The following runs, performed with SevenNet-0 in SevenNet, seek the biaxial strain in the (0001) plane that brings the strain normal to the plane of Zr3NbC4 (R-3m) to -0.724 %, with a tolerance of 0.200 %. Calculations are available only at the following settings: -2, -1, +1 and +2 %.

At +2 %, the initial calculation yields -1.640 %. So far the result is too low. It is known that a crystal that is stretched in a plane usually gets thinner across it. The search therefore moves to +1 %, which yields -0.829 %. The deviation from the target is within the tolerance, and the search stops here.